## Search over number of layers for a chosen ionisation energy of LiHO (P4/nmm)

At which number of layers does the ionisation energy of LiHO (P4/nmm) come to 4.92 eV, within 0.01 eV? This was answered with PBEsol+D3(BJ) calculations in VASP. Runs were possible only at 1, 2, 3 and 4 layers.

A first calculation at 3 layers returned 4.84 eV.

One run below the target left the direction open, so the next was made at 2 layers. It gave 4.91 eV.

This was close enough to 4.92 eV to end the search. In total it took two runs.